For NiPS3 (C2/m), the strain along [100] under uniaxial stress is varied until the minimum direct gap is within 0.005 eV of 0.586 eV. All runs use rev-vdW-DF2 in VASP. Calculations are available only at 0, +1, +2 and +3 %.

A first calculation at 0 % gives 0.613 eV.

The search started at an end of the setting range. That run gave a value above the target, so the remaining candidates all lie on one side of it. +1 % is next and gives 0.584 eV.

The result matches 0.586 eV within the tolerance. The search ends after two runs.